The task is to find which of 13 crystals of space group R-3m that contain oxygen has an elastic constant C11 of 71 GPa, within 10 GPa. We shall calculate the elastic constant C11 with SevenNet-l3i5+D3(BJ) in SevenNet, taking one candidate after another. Before we begin, it helps to look at the formation energy of each candidate, known from earlier calculations.

| candidate | formation energy (eV/atom) |
|---|---|
| Mg3Zn2O5 | -2.246 |
| Ba2HgB2O6 | -2.317 |
| Cs3RbO2 | -1.079 |
| Cs2CdS2O6 | -1.614 |
| Ba3Ta2O8 | -3.013 |
| CsNaI2O8 | -0.791 |
| Mg4ZnO5 | -2.543 |
| Sc3Zn2AlO8 | -2.867 |
| Zr3Hf2O10 | -3.434 |
| Sr3Nb2O8 | -2.877 |
| Zn2AlIn3O8 | -1.805 |
| RbNaI2O8 | -0.784 |
| LiAsO2 | -1.222 |

Among crystals of space group R-3m that contain oxygen, a higher formation energy has mostly gone with a lower elastic constant C11 in earlier results, and this helps us decide what to try next. We start with Mg3Zn2O5, whose elastic constant C11 comes out as 286 GPa. We are above the target, so we go to CsNaI2O8, whose formation energy is higher at -0.791 eV/atom. This gives 28 GPa. Using a linear estimate from the last two results, the target should lie at a formation energy of about -1.034 eV/atom. The nearest candidate left is Cs3RbO2, at -1.079 eV/atom, which gives 25 GPa. With Cs3RbO2, we have moved away from the target despite the rule of thumb. The formation energy alone does not decide the result, and we carry on searching. Since the value is too low, we look for a lower formation energy. Cs2CdS2O6 has -1.614 eV/atom, and its result is 78 GPa. This lies within the tolerance, so we have found our crystal after four runs.